**A search over the pressure for the density of Si5SnPbC5 (P3m1)**

The target is a density of 5.583 g/cm³ for Si5SnPbC5 (P3m1), with a tolerance of 0.010 g/cm³, and the setting to be varied is the pressure. The calculations are done with LDA in VASP. For this question, the available settings are 0, 1, 2 and 4 GPa. Runs at any setting in between cannot be made.

Starting at 0 GPa, the calculation returns 5.521 g/cm³. So far the value is too low. Since pressure raises the density, the next setting should lie on the side that corrects this, and 1 GPa was chosen. It gave 5.588 g/cm³.

This is close enough to the target to end the search, which took two runs in total. If the results are interpolated, the setting for exactly 5.583 g/cm³ comes out at roughly 0.93 GPa.